The target is an effective electron mass of 0.11 mₑ, within 0.01 mₑ, and the candidates are 14 crystals that contain indium. Calculations with PBEsol in the unnamed code are run for one of them at a time. For each candidate the minimum direct gap is known from earlier calculations, and the values are as follows.

```
candidate	minimum direct gap (eV)
LiInS2 (I-42d)	2.17
Zn3AlInO6 (R3m)	1.31
Al2GaInBN5 (R3m)	1.09
AlGa2In2N5 (I-4m2)	0.83
Al5InSb6 (P31m)	0.83
In5AsP4 (Imm2)	0.33
ScInO3 (Cm)	2.51
GaInP2 (Pmn2_1)	0.98
InGaZnO4 (R3m)	1.17
Al4In3As4P3 (R3m)	0.84
AlGaIn2O6 (P-6m2)	2.12
Sc2InBN4 (R-3m)	1.93
LaLuIn2O6 (R32)	2.71
Y2ScInN4 (R3m)	1.43
```

Among crystals that contain indium, a larger minimum direct gap has mostly gone with a larger effective electron mass in earlier results. We use this to decide which candidate to try.

1. The first candidate is ScInO3, and its effective electron mass comes out as 0.33 mₑ.
2. We are above the target, so we move to a smaller minimum direct gap and take Y2ScInN4 (1.43 eV). The result is 0.37 mₑ.
3. The result for Y2ScInN4 went against the rule of thumb, away from the target. This shows the minimum direct gap is not the whole story, and the search continues. Since the value is too high, we pick a candidate with a smaller minimum direct gap. That is In5AsP4, at 0.33 eV, which yields 0.03 mₑ.
4. Since the value is too low, we pick a candidate with a larger minimum direct gap. That is AlGa2In2N5, at 0.83 eV, which yields 0.11 mₑ.

This crystal satisfies the requirement, and we can stop after four runs.